Search over biaxial strain in the (0001) plane for ScAgSe2 (P-3m1): the minimum direct gap should come to 2.160 eV within 0.009 eV. Calculations: GLLB-SC, GPAW. Before the calculations, each structure was relaxed using PBEsol. The available settings are -0.75, 0, +0.75 and +1.5 %, and no runs can be made at other values.

Initial setting 0 % gives 2.099 eV. The value is below the target, and the direction is not yet known. Second run at +1.5 % gives 2.219 eV. The last two points put the target near +0.76 % on a straight line. Run at +0.75 %, the nearest available, gives 2.160 eV. This is within the tolerance, so the search ends.